## Determination of the pressure at which Ga2SeS (P-6m2) attains a target minimum direct gap

The question addressed was at which pressure the minimum direct gap of Ga2SeS (P-6m2) attains 1.924 eV, within 0.007 eV. It was answered by HSEsol calculations performed with the unnamed plane-wave code. The crystal structures had been relaxed beforehand with PBE+D3(BJ). For this search, computations are limited to the settings 0, 1, 2 and 3 GPa.

The starting point was 2 GPa, for which 1.974 eV was found. With the value above the target and only one run available, a second point was required. At 3 GPa, 2.031 eV was obtained.

A straight line through the last two runs reaches the target at about 1.1 GPa. The nearest available setting, 1 GPa, was used next and gave 1.925 eV. This lies within the tolerance, and the search is ended.